Search among films that contain aluminium for a given electron affinity

The question is which of 9 films that contain aluminium has an electron affinity of 1.659 eV, within 0.080 eV. The electron affinity is calculated for one candidate at a time with PBE in CP2K.

From earlier calculations, mean nearest-neighbour distance is available for every candidate and is given in the table below.

| candidate | crystal structure | film | mean nearest-neighbour distance (Å) |
|---|---|---|---|
| Al2O3(0001) | R-3c | 10.8 Å | 1.8183 |
| AlIn2N3(110) | – | 11 Å, Al at the surface | 2.0221 |
| ScAlGa2O6(100) | – | 12 Å, Sc at the surface | 1.8756 |
| Al3AsP2(100) | – | 8 Å, As at the surface | 2.3643 |
| ScAlGaN3(010) | Imm2 | 6.6 Å | 2.0913 |
| AlGa2AsPN(010) | – | 7 Å, As at the surface | 2.0616 |
| KAlF4(100) | – | 7 Å, F at the surface | 1.8656 |
| Al2AsP(11-20) | R3m | 9.9 Å | 2.3865 |
| Al2GaAs2P(11-20) | P3m1 | 7.9 Å | 2.4134 |

Earlier results for films that contain aluminium indicate that those with a larger mean nearest-neighbour distance mostly have a larger electron affinity, and the choice was guided by this.

Al3AsP2(100) was calculated first and gives 4.236 eV. This is too high, so a crystal with a smaller mean nearest-neighbour distance is taken next: Al2O3(0001), with a mean nearest-neighbour distance of 1.8183 Å. It gives 1.604 eV. With the target of 1.659 eV matched within tolerance, the search ends at this crystal after two runs.